### Searching films that contain europium for a wanted surface energy

Which of 10 films that contain europium has a surface energy of 0.48 J/m², within 0.06 J/m²? I calculated the surface energy for one candidate at a time, using PET-OMat-S in UPET. Previous calculations provide the mean nearest-neighbour distance for all candidates, as follows:

| candidate | crystal structure | film | mean nearest-neighbour distance (Å) |
|---|---|---|---|
| EuCuO2(11-20) | R-3m | 3.7 Å | 1.889 |
| EuMg2Bi2(0001) | P-3m1 | 7.6 Å | 2.975 |
| EuO(001) | rock salt | 5.1 Å | 2.350 |
| EuMnO2(11-20) | R-3m | 3.4 Å | 2.073 |
| Eu2TeS(110) | P4/mmm | 6.2 Å | 2.970 |
| EuSnN2(11-20) | P3m1 | 3.8 Å | 2.095 |
| EuB6(110) | Pm-3m | 8.8 Å | 1.871 |
| EuCo2Si2(101) | I4/mmm | 3.6 Å | 2.346 |
| EuAl2Si2(11-20) | P-3m1 | 6.3 Å | 2.592 |
| SrEuO2(110) | P4/mmm | 10.3 Å | 2.471 |

The choice of candidates rests on earlier results for films that contain europium: those with a larger mean nearest-neighbour distance mostly have a lower surface energy.

1. I started with EuCuO2(11-20). Its surface energy comes out as 0.59 J/m².
2. The value is too high, so a larger mean nearest-neighbour distance is needed. EuMnO2(11-20), at 2.073 Å, gives 0.59 J/m².
3. Since the value is too high, the next choice is EuSnN2(11-20), whose mean nearest-neighbour distance is larger at 2.095 Å. The result is 0.60 J/m².
4. Contrary to expectation from mean nearest-neighbour distance, the result for EuSnN2(11-20) lies further from the target. The search continues with another candidate. Since the value is too high, the next choice is EuCo2Si2(101), whose mean nearest-neighbour distance is larger at 2.346 Å. The result is 1.68 J/m².
5. Against the rule of thumb, EuCo2Si2(101) moved the value away from the target. The mean nearest-neighbour distance evidently does not decide alone. I continued from there. Since the value is too high, the next choice is EuMg2Bi2(0001), whose mean nearest-neighbour distance is larger at 2.975 Å. The result is 0.45 J/m².

This crystal is the one being sought, so the search ends after five runs.